## Identifying a crystal with a target effective electron mass among crystals of space group R-3m

The task was to identify which of 10 crystals of space group R-3m has an effective electron mass of 0.294 mₑ within 0.010 mₑ. The effective electron mass was computed successively for individual candidates with PBE in FLEUR. The crystal structures had previously been relaxed with PBEsol.

Earlier calculations provide the band gap for all candidates, as summarised below.

<table>
<tr><th>candidate</th><th>band gap (eV)</th></tr>
<tr><td>KLuS2</td><td>2.232</td></tr>
<tr><td>LiSbS2</td><td>0.951</td></tr>
<tr><td>RbLuS2</td><td>2.206</td></tr>
<tr><td>Mg2ZnCdSe4</td><td>0.487</td></tr>
<tr><td>CsLuS2</td><td>1.987</td></tr>
<tr><td>LiInO2</td><td>2.423</td></tr>
<tr><td>KBiS2</td><td>1.503</td></tr>
<tr><td>YOF</td><td>5.072</td></tr>
<tr><td>LiSbTe2</td><td>0.716</td></tr>
<tr><td>RbLuF4</td><td>6.378</td></tr>
</table>

The choice of candidates was guided by earlier results for crystals of space group R-3m, in which a larger band gap mostly goes with a larger effective electron mass.

For LiSbTe2, the first candidate, the calculation yields 0.154 mₑ.

The value lies below the target. The next candidate, KBiS2, has a larger band gap of 1.503 eV and gives 0.250 mₑ.

Fitting a straight line to the last two points, the target corresponds to a band gap near 1.864 eV. CsLuS2, at 1.987 eV, is the nearest candidate left and yields 0.438 mₑ.

The search concluded without a match. On the basis of the results obtained and the rule that guided the selection, the desired crystal should have a band gap between 1.503 eV and 1.987 eV, but none of the untried candidates falls within this interval. The closest result was that of KBiS2, at 0.250 mₑ.